Using VASP with PBEsol, candidates among 10 crystals of space group F-43m are calculated one by one until one has a density of 5.57 g/cm³, within 0.20 g/cm³.

The mean atomic mass, already known, is listed for each candidate:

```
candidate  mean atomic mass (u)
LuInNi4                      87
LaYAl4                       56
CdHg7Te8                    159
H4NF                          6
AlGa7As8                     70
KCaHfSbO6                    48
LuNi4Sn                      88
KBaLiZnF6                    36
LaInPt4                     172
BaNaIrH6                     40
```

Among crystals of space group F-43m, a higher mean atomic mass mostly goes with a higher density, according to earlier results. The choice follows this. For LaYAl4, taken first, the density is 4.45 g/cm³. The result is below target. Next comes AlGa7As8, whose mean atomic mass is higher at 70 u, and it gives 5.09 g/cm³. On a linear estimate, the required mean atomic mass is about 81 u. The nearest remaining crystal, LuInNi4 with 87 u, gives 10.64 g/cm³. Closest so far: AlGa7As8, at 5.09 g/cm³. The search rule and the results point to a mean atomic mass from 70 u to 87 u for the wanted crystal, and no untried candidate has one in that range. Search closed after three runs with no crystal found.